## Finding the biaxial strain in the (010) plane that gives ZrSi5N8 (Pm) the wanted minimum direct gap

Using PBE in Quantum ESPRESSO, I search for the biaxial strain in the (010) plane at which the minimum direct gap of ZrSi5N8 (Pm) equals 2.36 eV, within 0.04 eV. For this question, I am limited to -1.5, 0, +1.5 and +3 %.

A run at 0 % comes first, and it yields 2.70 eV. That is too high, and a single run does not tell me which way to go, so I make a second run at +3 %. It gives 2.03 eV. A linear estimate based on the last two runs gives about +1.5 %. Since +1.5 % is the nearest setting available, I run it and find 2.38 eV. This result lies within the tolerance of the target value, so no further run is needed.